# A wanted lattice parameter c for CdCu2SnTe4 (I-42m) by adjusting the share of Te replaced by S

Calculations with PET-OMAD-S in UPET 0.3.1 are used to find the share of Te replaced by S at which the lattice parameter c of CdCu2SnTe4 (I-42m) equals 11.6305 Å within 0.0700 Å. Only the settings 0, 12.5, 50, 75 and 100 % are available for calculation, and no values in between can be run.

The search begins at 75 %, with a result of 11.2263 Å.

That is too low, and one run does not show which way to go, so a second run follows at 100 %. It gives 10.8298 Å.

A linear estimate puts the target at roughly 50 %, so the next run is at 50 %, the closest setting. It gives 11.6183 Å.

This is within the tolerance. The search is complete after three runs.